Target band gap: a search through crystals that contain magnesium

Of 10 crystals that contain magnesium, one was sought with a band gap of 3.4 eV, within 0.2 eV. The band gap was calculated candidate by candidate, using r2SCAN in the unnamed code.

For each candidate the volume per atom had been calculated before. The table gives these values.

| candidate | volume per atom (Å³) |
|---|---|
| MgAlGaO4 (Cm) | 9.79 |
| Sr2Mg3CdBi2Sb2 (Cm) | 31.28 |
| MgCd3Ge2 (Pn-3m) | 22.70 |
| MgS (rock salt) | 17.61 |
| Mg2Ge3 (C2/m) | 19.18 |
| MgZnSe2 (R3m) | 24.46 |
| MgSO4 (Cmcm) | 11.58 |
| MgC2 (rutile) | 12.74 |
| SrMg2BiSb (P3m1) | 31.22 |
| CaMgC2O6 (R-3) | 10.64 |

For crystals that contain magnesium, earlier results showed volume per atom and band gap moving in opposite directions: where the volume per atom was larger, the band gap was mostly smaller. The candidates were chosen accordingly. The first crystal calculated was Sr2Mg3CdBi2Sb2, with a result of 1.0 eV. Result too low. Moved to a smaller volume per atom with MgCd3Ge2 (22.70 Å³): 0.0 eV. For MgCd3Ge2, the result moved away from the target, against the expected trend. The volume per atom alone did not settle it. The search was continued. Since the value was too low, the next candidate needed a smaller volume per atom. CaMgC2O6, at 10.64 Å³, was run and gave 5.9 eV. Linear estimate from the last two results: target at a volume per atom of about 15.75 Å³. Closest remaining candidate was MgS (17.61 Å³). Result: 3.5 eV. That matched the target of 3.4 eV within the tolerance, and the search among crystals stopped here.